Target: a minimum direct gap of 0.918 eV (within 0.030 eV) for Ba2TiPbO6 (P4/mmm). The pressure is varied and each setting is calculated with r2SCAN in the unnamed code. The answer is limited to the computed settings, which are 0, 2.5, 5, 7.5 and 10 GPa.

At 0 GPa, the starting point, the result is 0.753 eV.

Because the first run, at the end of the range, gave too low a value, all remaining candidates lie on one side. The next is 2.5 GPa, with a result of 0.929 eV.

The result lies within the tolerance, and the search stops here.